The question is at which strain along [001] under uniaxial stress the minimum direct gap of YBi2ClO4 (P4/mmm) reaches 1.657 eV, within 0.009 eV. We answer it with revTPSS calculations in VASP 6.6.1. Only the settings 0, +0.75, +1.5 and +2.25 % can be used here, so any value in between has to be judged from these runs.

Run 1 is at +2.25 % and yields 1.765 eV. Starting from an extreme setting, the first result was too high. Settings on that side are exhausted by definition, so we move inward to +0.75 %. The result there is 1.652 eV.

That result is close enough to the target, and the search ends. An interpolation between the runs places an exact 1.657 eV at about +0.816 %.